**Adjusting share of Cd replaced by Sr in CdF2 (fluorite) until the band gap matches the target**

I want to find the share of Cd replaced by Sr at which the band gap of CdF2 (fluorite) reaches 3.18 eV, within 0.10 eV, using PBEsol calculations in VASP 6.6.1. My runs have to be done at one of 0, 25, 50, 75 and 100 %.

The first run, at 100 %, gives 6.84 eV. My starting point was already at the end of the range, and the result there was too high. That leaves only one direction to go, so the next run was 50 %, which gave 3.95 eV. The linear estimate from the last two runs is about 37 %. I used 25 %, the closest setting, and got 3.38 eV. Closer, but not there yet. Going further in the same direction, 0 % gives 2.89 eV. I have to stop without a match. The target of 3.18 eV falls between the results for 0 % and 25 %, and no setting lies between those two. Neither result is close enough. 25 % comes nearest, at 3.38 eV. Interpolating linearly, the target would be reached at about 15 %.